We search 14 crystals that contain zirconium for a mean nearest-neighbour distance of 2.849 Å. The tolerance is 0.030 Å. Candidates are calculated one at a time with r2SCAN+rVV10 in the unnamed plane-wave code. The candidates and their known mean atomic mass:

| candidate | structure | mean atomic mass (u) |
|---|---|---|
| ZrPdS4 | P2/m | 54.31 |
| Zr2CS2 | I4/mmm | 51.72 |
| ZrHfSe4 | C2/m | 97.60 |
| ZrMoS4 | P-6m2 | 52.57 |
| Mg4ZrHfO8 | C2/m | 35.35 |
| Ba4SrZr5O15 | Cmmm | 53.32 |
| ZrTi2Pb3O9 | P-3m1 | 63.50 |
| Zr4Te3Se3S2 | P3m1 | 87.39 |
| ZrNiF6 | Fm-3m | 32.99 |
| ZrAg | Cmcm | 99.55 |
| ZrTiPb2O6 | I4/m | 64.95 |
| ZrRuP | Pnma | 74.42 |
| ZrTiZn2O6 | R3 | 36.58 |
| ZrTi2Pb3O9 | Pmm2 | 63.50 |

Earlier results for crystals that contain zirconium show a trend. Those with a higher mean atomic mass mostly have a larger mean nearest-neighbour distance. We use this to guide the choice.

The search begins with Ba4SrZr5O15, which gives 2.258 Å. The last result is too low. So the next candidate has a higher mean atomic mass: ZrHfSe4, at 97.60 u. It gives 2.673 Å. We are below the target. We pick a crystal with a higher mean atomic mass. That is ZrAg, with 99.55 u, and it gives 2.869 Å. This is the crystal we wanted. No further candidates are needed.